For SnS2 (single layer), which biaxial strain in its plane brings the electron affinity to 5.323 eV, within 0.010 eV? We calculate it with PBEsol, using Quantum ESPRESSO. The settings we can actually compute are 0, +1.5, +3 and +4.5 %, and no others.

The first calculation is at 0 %, and it gives 5.244 eV. The first run used a setting at the end of the range. Its result was too low. Only settings on one side remain. The next run uses +3 %. It gives 5.387 eV.

From the last two runs, a straight line gives about +1.7 %. Closest available is +1.5 %, which gives 5.320 eV. That lands within the tolerance around the target 5.323 eV, and we stop.